The search covers 10 crystals that contain carbon. The goal is a Debye temperature of 578.25 K, within 7.00 K. One by one, candidates get a PET-OMat-S calculation in UPET.

Earlier calculations supply one number per candidate: its volume per atom. The table gives these numbers.

| candidate | volume per atom (Å³) |
|---|---|
| Ta3Nb3C2N4 (C2) | 11.845 |
| CrMoC2 (R-3m) | 9.506 |
| TaV2SiC2 (P3m1) | 11.433 |
| ZrSi5SnC5 (P3) | 12.672 |
| Ti2VCN2 (P3m1) | 9.484 |
| Nb3WMo2C3 (P3m1) | 13.408 |
| CaP2C (R-3m) | 27.491 |
| Zr2SiC3 (Cm) | 12.380 |
| NbW2CN2 (Cm) | 11.335 |
| ZrHfCN (P3m1) | 12.386 |

The choice follows a trend seen in earlier results for crystals that contain carbon. In these crystals, the Debye temperature mostly falls as the volume per atom rises. A larger volume per atom usually means a lower Debye temperature.

TaV2SiC2 comes first. It gives 597.46 K.

The result is above the target. We turn to a crystal with a larger volume per atom: Zr2SiC3, at 12.380 Å³. Its result is 586.44 K.

Too high. ZrSi5SnC5 has a larger volume per atom, namely 12.672 Å³, so it comes next. It gives 537.61 K.

That is too low. So the next crystal should have a smaller volume per atom. We pick ZrHfCN (P3m1), with 12.386 Å³. It gives 543.94 K.

The search ends here without a match. Going by the results so far and the rule behind the search, the wanted crystal should have a volume per atom between 12.380 Å³ and 12.386 Å³. None of the untried candidates falls in that range. The closest result came from Zr2SiC3, at 586.44 K.